**Biaxial strain in the (100) plane and the density of TiMoSi2 (Pmc2_1)**

Calculations with PET-MAD-S 1.6 in UPET 0.3.1 are used to determine the biaxial strain in the (100) plane at which TiMoSi2 (Pmc2_1) has a density of 5.761 g/cm³, within 0.006 g/cm³. Because the runs were restricted to 0, +0.75, +1.5 and +2.25 %, intermediate settings are not considered here.

The first run, at 0 %, gives 5.834 g/cm³.

Given that stretching a crystal usually lowers its density, and that the present value is too high, the setting +1.5 % follows. Its result is 5.777 g/cm³.

According to a linear estimate from the last two runs, the target lies at about +1.92 %. A run at the nearest available setting, +2.25 %, gives 5.749 g/cm³.

The target 5.761 g/cm³ falls between the results for +1.5 % and +2.25 %, which are adjacent settings. Both miss the tolerance. Closest: +2.25 %, at 5.749 g/cm³. A straight line between the two results crosses the target near +1.93 %.

All calculations made in the course of the search appear in the following table, in chronological order.

| strain (%) | density (g/cm³) |
|---|---|
| 0 | 5.834 |
| 1.5 | 5.777 |
| 2.25 | 5.749 |